The aim is to find the pressure at which the lattice parameter a of ZrTiGe2O6 (P4/mmm) reaches 3.9794 Å, within 0.0030 Å. Calculations with PBEsol in VASP 6.6.1 answer this. Calculations could be carried out at 0, 2, 4, 6 and 8 GPa and at no other settings.

Run one is at 0 GPa, with a result of 3.9928 Å. The value obtained so far is too high. Since pressure usually shortens the lattice parameters, the search moves to 2 GPa. This run gives 3.9779 Å. The result falls within the tolerance. In total, the search took two runs.